Biaxial strain in the (100) plane needed for a chosen mean nearest-neighbour distance in TaNb2CN2 (C2)

Target: a mean nearest-neighbour distance of 2.237 Å for TaNb2CN2 (C2), within 0.001 Å. Setting: biaxial strain in the (100) plane. Method: PET-OMat-S in UPET. Runs can be done only at 0, +1.2, +2.4 and +3.6 %, and at no other settings.

At 0 %, the first result is 2.246 Å.

Run one used an extreme setting, and its value was too high. That leaves settings on one side only, and +1.2 % comes next, giving 2.237 Å. Close enough to 2.237 Å, so no further runs are needed.